At which biaxial strain in the (0001) plane does the volume per atom of Se (P3_221) reach 25.318 Å³ within 0.040 Å³? Determined by calculations with PBE+D3(BJ) in VASP 6.6.1. Calculations can be run at 0, +0.8, +1.6 and +2.4 % and at no other settings.

Run 1 at +1.6 %: 25.002 Å³. The value so far is too low. Since stretching a crystal usually gives it more volume, the next setting is +2.4 %, which gives 25.295 Å³. That matches 25.318 Å³ within tolerance, and the search stops here, after two runs.